**Search for the strain along [100] under uniaxial stress that sets the mean nearest-neighbour distance of Cd3Hg3Se2S4 (Cm)**

At what strain along [100] under uniaxial stress does the mean nearest-neighbour distance of Cd3Hg3Se2S4 (Cm) reach 2.539 Å, within 0.001 Å? Calculations with Stillinger-Weber in LAMMPS are used to answer this. Calculations are available only at -1.6, -0.8, 0, +0.8 and +1.6 %.

At 0 %, the first run yields 2.545 Å. It is known that stretching a crystal usually moves its atoms apart. With the value so far too high, the search moves to −1.6 %, which yields 2.534 Å.

A straight line through the two latest runs meets the target at roughly −0.87 %. The next run is therefore at −0.8 %, the nearest available setting, giving 2.539 Å. This meets the target of 2.539 Å within the tolerance, and no further runs are needed.